Calculations in VASP 6.6.1 with PBEsol give the electronic permittivity of one candidate at a time. The search covers 11 crystals that contain potassium. The target is 2.3, within 0.1. We start from earlier calculations. They give the following band gap for the candidates.

```
candidate         structure  band gap (eV)
K2Li2SeS               Imma          2.821
K2PdF6                Fm-3m          2.184
KBr               CsCl type          3.949
K2TaAsO6              Fm-3m          1.943
KSbF6                 Fm-3m          5.365
K4Li4Se3S              I4mm          2.693
KScO2              I4_1/amd          2.582
KF                rock salt          6.127
KS3Cl                   R3m          1.385
KNa2AgO2               I4mm          1.777
KCdF3      cubic perovskite          2.932
```

For crystals that contain potassium, earlier results help. When the band gap is larger, the electronic permittivity is mostly lower. The choice follows this trend.

1. The first candidate is KNa2AgO2. Its electronic permittivity comes out at 3.5.
2. The value is above the target. Next is KCdF3, with a larger band gap of 2.932 eV. It gives 2.3.

The result matches 2.3 within the tolerance. The search among the crystals stops here.